We determine the strain along [0001] under uniaxial stress at which Ta2CN (P-6m2) has a Fermi velocity of 3.837 ×10⁵ m/s. The tolerance is 0.010 ×10⁵ m/s. Calculations use PBE as implemented in VASP 6.6.1. Calculations are available only at -1.2, 0, +1.2 and +2.4 %.

We start at +2.4 %. This gives 3.747 ×10⁵ m/s.

At the edge of the available range, the first setting gives a value below the target. The search is thus restricted to one side. Setting 0 % is tried next and yields 3.873 ×10⁵ m/s.

A linear estimate places the target near +0.7 %. The closest available setting is +1.2 %. The run gives 3.800 ×10⁵ m/s.

Settings 0 % and +1.2 % are adjacent, and their results enclose the target of 3.837 ×10⁵ m/s. Neither is within the tolerance. The search therefore ends without a match. The nearest result is 3.873 ×10⁵ m/s, obtained with 0 %. Interpolation suggests about +0.6 %.